### A search among crystals that contain oxygen for a wanted minimum direct gap

The question is this. Which of 11 crystals that contain oxygen has a minimum direct gap of 1.738 eV, within 0.100 eV? The minimum direct gap is calculated for one candidate at a time, with r2SCAN in the unnamed code. For each candidate, the formation energy has already been calculated. We collect these values here.

| candidate | formation energy (eV/atom) |
|---|---|
| Sr2TiPbO6 (P4/mmm) | −2.6013 |
| YTaO4 (C2/c) | −3.5645 |
| Hf2Sn3O10 (Cmmm) | −2.6117 |
| SrCaTi2O6 (Amm2) | −3.4242 |
| Al2GeO4F2 (Pnma) | −3.0406 |
| MgZnSi2O6 (R3) | −2.6707 |
| GaInCdO4 (Imma) | −1.7616 |
| Zr2GeO6 (P-3m1) | −2.7753 |
| ZnAlGaO4 (Imma) | −2.4472 |
| Zn2GaIn3O8 (R-3m) | −1.7933 |
| Zn2AlInO5 (P6_3/mmc) | −2.1421 |

For crystals that contain oxygen, earlier results indicate that the formation energy and the minimum direct gap tend to move in opposite directions. This informs which candidate to try. We begin with Zr2GeO6. The result is 2.774 eV. The value is too high. A higher formation energy is called for, so ZnAlGaO4 comes next (−2.4472 eV/atom). The result is 3.980 eV. Against expectation, ZnAlGaO4 moved away from the target. The formation energy is a useful guide, but not a complete one. We proceed. Since the value is too high, the search moves to a higher formation energy. The choice is GaInCdO4 (−1.7616 eV/atom), which gives 1.714 eV. This crystal meets the requirement, and the search ends.